**Screening crystals that contain nitrogen for a given maximum zone-centre phonon frequency without LO shift**

The search looks among 12 crystals that contain nitrogen for one with a maximum zone-centre phonon frequency without LO shift of 1321.22 cm⁻¹, within 30.00 cm⁻¹. Each candidate is calculated in turn with PET-OMAD-S in UPET 0.3.1. The table lists the candidates with their mean nearest-neighbour distance. The values come from earlier calculations.

```
candidate   structure  mean nearest-neighbour distance (Å)
TaVN           P4/nmm                                 2.10
YScN2            P3m1                                 2.22
GaInSb2N4        P3m1                                 2.08
Sc2ZrS2N2       P-6m2                                 2.34
Sc4GaInN6          Cm                                 2.19
Ti2Nb3CN4        Immm                                 2.14
Sr6SeCN2       P4/mmm                                 2.68
Y2Sc3GaN6          R3                                 2.09
Sc3NbN4         Pm-3m                                 2.21
Al3B3P2N4          Cm                                 1.65
KN3            P4/mmm                                 1.62
AlGa2In3N6       P3m1                                 1.99
```

In crystals that contain nitrogen, the mean nearest-neighbour distance and the maximum zone-centre phonon frequency without LO shift mostly move in opposite directions, as earlier results show. Those with a larger mean nearest-neighbour distance thus tend to have a lower maximum zone-centre phonon frequency without LO shift. This guided the search.

Ti2Nb3CN4 is calculated first. Its maximum zone-centre phonon frequency without LO shift comes out as 669.37 cm⁻¹.

The value is too low. The search moves to a smaller mean nearest-neighbour distance. Al3B3P2N4, with 1.65 Å, gives 1327.29 cm⁻¹.

The crystal meets the condition. The search took two runs.